The question is which pressure gives AlBSbN (Pmm2) a Fermi velocity of 7.6 ×10⁵ m/s, with a tolerance of 0.1 ×10⁵ m/s. Runs with LDA in SIESTA settle it. The setting must come from the list 0, 3, 6, 9 and 12 GPa, as these are the only values at which a run is possible.

The search opens with a run at 0 GPa. It yields 7.2 ×10⁵ m/s.

The search begins at one end of the available settings. The result lies below the target, which points the search inward. The run with 3 GPa follows and gives 7.6 ×10⁵ m/s. That meets the target: at 3 GPa the value is 7.6 ×10⁵ m/s, after two runs.